At which biaxial strain in the (001) plane does the band gap of AlGa2As2P (I-4m2) come to 0.751 eV, within 0.020 eV? This is determined with LDA in Quantum ESPRESSO. All calculations were performed on structures relaxed with PBE. Calculations are available for 0, +1, +2 and +3 % only.

A first run at 0 % gives 0.865 eV. The first run was made at the extreme setting and gave a value that is too high, so only settings on one side remain. The next run, at +2 %, gives 0.593 eV.

Linear estimation from the last two results gives about +0.8 %. At +1 %, the nearest setting available, 0.737 eV is obtained. The target is thus met within the tolerance after three runs.